Setting the shortest interatomic distance of MoTe2 (2H-MoS2 type) by adjustment of pressure

The objective is a shortest interatomic distance of 2.652 Å for MoTe2 (2H-MoS2 type), to within 0.006 Å, by adjusting the pressure. Each run is a PBE+D3(BJ) calculation in the unnamed code. Calculations are available only at the following settings: -2, -1, 0, 0.9, 2.1, 4.5, 9, 10, 15, 22.5 and 30 GPa.

The starting point is 0 GPa. The result there is 2.716 Å. At this stage the result is too high. It is known that pressure usually brings the atoms closer together. The search therefore moves to 9 GPa, where the value is 2.675 Å.

A straight line through the last two runs reaches the target at about 14.05 GPa. The nearest available setting is 15 GPa, which gives 2.654 Å. This satisfies the tolerance, and the search is concluded.